From 13 films with (110) faces that contain oxygen, a crystal with an ionisation energy of 3.7 eV, within 0.2 eV, is to be found. Candidates are calculated singly with PBE in SIESTA 5.4.2. Structures relaxed beforehand with PBEsol were used. For each candidate, the band gap from previous calculations is shown in the table below.

| candidate | crystal structure | film | band gap (eV) |
|---|---|---|---|
| SiGeO4(110) | I4_1md | 8.6 Å | 2.83 |
| ZrHfO4(110) | I4_1/a | 7.1 Å | 3.53 |
| Mg2ZnSnO4(110) | I4mm | 10.9 Å | 1.74 |
| VCrO4(110) | Cmcm | 13.8 Å | 0.22 |
| Mg2As2O7(110) | C2/m | 15.3 Å | 3.35 |
| Ca3CdO4(110) | P4/mmm | 11.9 Å | 2.02 |
| AlGaO3(110) | C2/m | 8.7 Å | 2.67 |
| TiO2(110) | C2/m | 10.7 Å | 2.78 |
| LuNbO4(110) | I4_1/amd | 5.0 Å | 3.77 |
| Mg3ZnO4(110) | P4/mmm | 10.6 Å | 2.71 |
| ZnBe3O4(110) | Amm2 | 3.9 Å | 3.62 |
| MgO(110) | rock salt | 8.9 Å | 2.11 |
| SiCO4(110) | C222_1 | 4.4 Å | 6.33 |

Among films with (110) faces that contain oxygen, a larger band gap has mostly been found together with a higher ionisation energy in earlier calculations, and the search is guided accordingly. The first candidate is Mg3ZnO4(110), with an ionisation energy of 4.6 eV. Since the value is too high, Ca3CdO4(110) is calculated next for its smaller band gap of 2.02 eV. The result is 3.8 eV. The crystal sought is thus identified after two runs.